The question addressed here is which pressure gives Ag (bcc) a mean nearest-neighbour distance of 2.784 Å, with a tolerance of 0.003 Å. The answer is obtained from AM05 calculations in SIESTA. Calculations are available only at the following settings: 0, 2.5, 5, 7.5 and 10 GPa.

A first calculation is carried out at 0 GPa. It gives 2.805 Å. At this stage the result is too high. It is known that pressure usually brings the atoms closer together. The search therefore moves to 5 GPa, where the calculated value is 2.767 Å. A straight line through the last two runs reaches the target at about 2.8 GPa. The nearest available setting is 2.5 GPa, which gives 2.784 Å. The deviation from 2.784 Å is within the tolerance. The search is therefore complete after three runs.